## Finding the pressure that gives NiRuSi4 (R-3m) a chosen volume per atom

The question for NiRuSi4 (R-3m) is at which pressure its volume per atom reaches 13.1 Å³, within 0.1 Å³. We answer it with PBEsol calculations in VASP. It is worth keeping in mind that the runs are limited to a fixed set of settings, namely 0, 3, 6 and 12 GPa.

Our first run is at 0 GPa. It gives 13.9 Å³. Our current result is too high. We know from physics that pressure lowers the volume per atom. This points to 6 GPa as the next setting, and the calculation gives 13.4 Å³.

The linear estimate from the last two runs is about 9.6 GPa. The nearest available setting is 12 GPa, and there the value is 13.1 Å³. This result is close enough to the target of 13.1 Å³, and the search stops after three runs.